Looking through crystals of space group Fd-3m for a given lattice parameter a

Using PET-OMat-S+D3(BJ) in UPET, we calculate the lattice parameter a of 13 crystals of space group Fd-3m one by one until a value of 10.541 Å, within 0.100 Å, is found. The mean atomic mass of each candidate is already known and is listed in the table below.

```
candidate  mean atomic mass (u)
Si3N4                        20
V2Cd2O7                      40
Yb2Ti2O7                     50
SnO2                         50
Ir2Pb2O7                     83
Zr3N4                        47
NiO2                         30
La2Hf2O7                     68
Y2Zr2O7                      43
GeO2                         35
Zr4Ru2N                      83
Ta2Cd2O7                     64
SnS2                         61
```

The search is guided by a trend seen in earlier results for crystals of space group Fd-3m, namely that those with a higher mean atomic mass mostly also have a larger lattice parameter a.

The search opens with La2Hf2O7, which gives 10.746 Å. Too high. Following the rule of thumb, we move to a lower mean atomic mass and calculate Ta2Cd2O7 (64 u), which gives 10.454 Å. This value lies within the tolerance of the target, so this crystal is the one we were looking for.